A worked example: the lattice parameter a of CsGeI2Br (Pmmm) as a function of the pressure

In this example, the question is at which pressure the lattice parameter a of CsGeI2Br (Pmmm) reaches 4.291 Å, within 0.009 Å. To answer it, we run calculations with PBE in GPAW. You cannot pick any value you like here. Runs are possible at 0, 0.5, 1 and 2 GPa, and at no other settings.

At 0 GPa, the first run comes out at 4.478 Å.
So far the value is too high. Since pressure usually shortens the lattice parameters, the next setting should lie on the side this points to, so we try 0.5 GPa. It gives 4.423 Å.
A straight line through the last two runs reaches the target at about 1.70 GPa. The nearest available setting is 2 GPa, which gives 4.289 Å.
We are now within the tolerance, which ends the search after three runs.